Selecting from crystals that contain zinc by minimum direct gap

We searched 12 crystals that contain zinc for one with a minimum direct gap of 0.4 eV, to within 0.1 eV. Candidates were calculated one after the other with WC in SIESTA.

Below, the candidates are listed together with their mean nearest-neighbour distance from earlier calculations.

\begin{tabular}{lrr}
\hline
candidate & structure & mean nearest-neighbour distance (Å) \\
\hline
ZnBe3Se4 & P3m1 & 2.251 \\
K4ZnBi2 & C222\_1 & 3.158 \\
MgZnCdS3 & P3m1 & 2.415 \\
Zn4HgSe2S3 & Cm & 2.385 \\
LiZnP & half-Heusler & 2.472 \\
MgZn2CdS4 & P3m1 & 2.379 \\
ZnSnTeSe & P3m1 & 2.638 \\
ZnCdSe2 & R3m & 2.528 \\
MgZn2Cd2S5 & R3m & 2.404 \\
ZnCd5Se6 & R3 & 2.566 \\
K4ZnSb2 & C222\_1 & 3.093 \\
K4ZnAs2 & C222\_1 & 2.925 \\
\hline
\end{tabular}

Earlier results for crystals that contain zinc show that those with a larger mean nearest-neighbour distance mostly have a smaller minimum direct gap. We use this to guide the choice of candidates.

Starting with K4ZnAs2, we obtain a minimum direct gap of 0.9 eV.

This is above the target, so we turned to K4ZnBi2, whose mean nearest-neighbour distance of 3.158 Å is larger. Its result is 0.4 eV.

This crystal satisfies the target of 0.4 eV, which ends the search.